For ScN (rock salt), the thickness of a film with (001) faces is sought at which the electron affinity equals 3.556 eV within a tolerance of 0.010 eV. The calculations are done with PBE in Quantum ESPRESSO 7.5. A run may be performed at each of the settings 6.8, 9, 11.3 and 13.5 Å, but at no other setting.

The first run, at 11.3 Å, gives 3.509 eV.

As the value falls short of the target and one point gives no direction, a second calculation is carried out at 13.5 Å. It yields 3.550 eV. This result is acceptable within the tolerance, which ends the search.